What we set out to find was the strain along [100] under uniaxial stress that brought the minimum direct gap of CuAgS (Cmcm) to 0.18 eV within 0.03 eV, using r2SCAN calculations in VASP. Only the settings -2.4, -1.2, 0, +1.2 and +2.4 % are admissible for the calculations.

At +2.4 %, the starting point, the calculation gave 0.75 eV. That first run, at the outermost setting, gave a value that was too high. Nothing lay past it, so we went the other way to 0 %, and the result was 0.47 eV. From the last two runs, a linear estimate gave about -2.5 %. We could not run exactly there, so we took -2.4 % and got 0.17 eV. This was close enough to 0.18 eV, so no further runs were needed.